This search uses EAM in LAMMPS 22 Jul 2025 to find the pressure at which AgW3 (Cmmm) reaches a density of 16.64 g/cm³ within 0.02 g/cm³. The calculations can only be run at the following settings: 0, 1.5, 3 and 4.5 GPa.

The first run, at 0 GPa, gives 16.52 g/cm³.

The result so far is too low. Since pressure raises the density, the next setting should lie on the side that corrects this, so we ran 1.5 GPa, which gave 16.63 g/cm³. That is close enough to the target of 16.64 g/cm³, and no further runs were needed. In total the search took two runs.